Calculations with SevenNet-l3i5, carried out in SevenNet, are used to find the pressure at which Ti2InN (P6_3/mmc) has a mean nearest-neighbour distance of 2.279 Å, to within 0.002 Å. At settings other than 0, 3, 6, 9 and 12 GPa, no runs could be done.

The first run, at 6 GPa, gives 2.299 Å. It is known that pressure usually brings the atoms closer together. With the current value too high, the search therefore moves to 12 GPa, where the result is 2.278 Å. With this value the tolerance is met, and the search is complete.